Search over strain along [110] under uniaxial stress for Pb2Sb2O7 (Fd-3m). Goal: uniaxial stress = −2.728 GPa within 0.400 GPa. Runs: PET-OMAD-S, UPET. Runs are available only at -2, -1, +1 and +2 %.

Initial setting +2 %, result 3.292 GPa.

The result is too high, and more stretching needs more tensile stress. That points to +1 %, which was run next and gives 1.682 GPa.

Estimate by straight line: −1.7 %. Next run at −2 %: −3.611 GPa.

Since the target falls between −2 % and +1 %, the next run is at −1 %. It gives −1.755 GPa.

The two neighbouring settings −2 % and −1 % bracket the target of −2.728 GPa, yet both results are outside the tolerance, so the search stops here. Nearest result: −3.611 GPa, for −2 %. Linear estimate of where the target would be reached: −1.5 %.